At which pressure does the mean nearest-neighbour distance of Ba3ZnP2O (P4/mmm) reach 2.4985 Å, give or take 0.0020 Å? Calculations with MACE-MPA-0 in MACE can answer that. Only 0, 1.5, 3 and 4.5 GPa are available as settings for the runs.

We start at 0 GPa and get 2.5085 Å. Physics gives a clear hint here, since pressure usually brings the atoms closer together. As the value so far is too high, the next step is 1.5 GPa, which yields 2.4995 Å. That is within the tolerance, so the search ends here after two runs.